# Matching a chosen density among crystals that contain oxygen: a worked exercise

The task is to find, among 11 crystals that contain oxygen, a crystal with a density of 7.3 g/cm³, within 0.1 g/cm³. The density is computed for one candidate after another, using LDA in VASP.

Each candidate's mean atomic mass is given below. These values are known before the search begins.

```
candidate   structure  mean atomic mass (u)
MgSnBi2O6          R3                  65.7
CuSnO2           P4mm                  53.6
EuTiO3         I4/mcm                  49.6
Zn2AlInO5    P6_3/mmc                  39.2
GeO2         fluorite                  34.9
SrTi2PbO6      P4/mmm                  48.7
In2TeO           Ama2                  93.3
Cs2TaNbO6      P4/mmm                  63.6
SrLa2HfO6      P2_1/c                  64.0
BaSrHfSnO6       P4mm                  61.8
NaLaTi2O6        Pmm2                  35.4
```

We can use a trend found in earlier results for crystals that contain oxygen. In these crystals, the density is mostly higher where the mean atomic mass is higher. That guides our choice.

First we take MgSnBi2O6. Its density is 8.5 g/cm³.

The result exceeds the target. The next candidate should have a lower mean atomic mass. We take SrTi2PbO6, whose mean atomic mass is 48.7 u, and obtain 6.9 g/cm³.

A linear estimate from the last two results suggests a mean atomic mass of about 52.9 u. Among those left, CuSnO2 is nearest, at 53.6 u. Its result is 6.1 g/cm³.

For CuSnO2, the value went the wrong way. So the mean atomic mass does not fully determine the outcome. The search goes on. We are below the target. We therefore move to a higher mean atomic mass. The candidate SrLa2HfO6 has 64.0 u and gives 7.3 g/cm³.

This lies within the tolerance. The search therefore stops at this crystal.